**A screen of crystals that contain lanthanum by density of states near the Fermi level**

To find which of 12 crystals that contain lanthanum reached a density of states near the Fermi level of 0.57 states/eV per atom, within 0.05 states/eV per atom, candidates were calculated singly with AM05 in SIESTA 5.4.2. Previous calculations supplied the starting point, namely the volume per atom of each candidate, listed here.

\begin{tabular}{lrr}
\hline
candidate & structure & volume per atom (Å³) \\
\hline
LaVO3 & R-3c & 11.7 \\
SrLa & CsCl type & 42.2 \\
LaZnSn & Ima2 & 25.0 \\
LaCu5 & P6/mmm & 15.0 \\
LaPd2P2 & I4/mmm & 17.2 \\
LaTi2SbO6 & Cm & 12.2 \\
La6MgInC2 & P4/mmm & 28.4 \\
LaPb3 & Cu3Au type & 29.8 \\
LaRu2P2 & I4/mmm & 17.0 \\
LaTe & rock salt & 32.9 \\
KLaNb2O6 & P4/mmm & 13.0 \\
SrLa & Cmmm & 41.8 \\
\hline
\end{tabular}

This rule held for crystals that contain lanthanum in earlier results: those with a larger volume per atom mostly had a higher density of states near the Fermi level. It shaped the order of the search.

The first candidate was LaPb3, with a density of states near the Fermi level of 0.64 states/eV per atom. With the result too high, the next pick was La6MgInC2, whose volume per atom was smaller at 28.4 Å³. It gave 1.10 states/eV per atom. Contrary to the rule of thumb, La6MgInC2 took the value further from the target. The volume per atom alone did not decide the outcome, and the search continued. Since the value was above the target, LaRu2P2 was tried next, with a smaller volume per atom of 17.0 Å³. The result was 0.48 states/eV per atom. Joining the last two results with a straight line suggested a volume per atom near 18.7 Å³. LaPd2P2, at 17.2 Å³, was the nearest remaining choice and gave 0.30 states/eV per atom. The value for LaPd2P2 ended up further from the target, so the volume per atom evidently did not settle everything. The search proceeded. Since the value was below the target, LaZnSn was tried next, with a larger volume per atom of 25.0 Å³. The result was 0.55 states/eV per atom. The calculation for LaZnSn gave 0.55 states/eV per atom, within the tolerance, so the search ended there after five runs.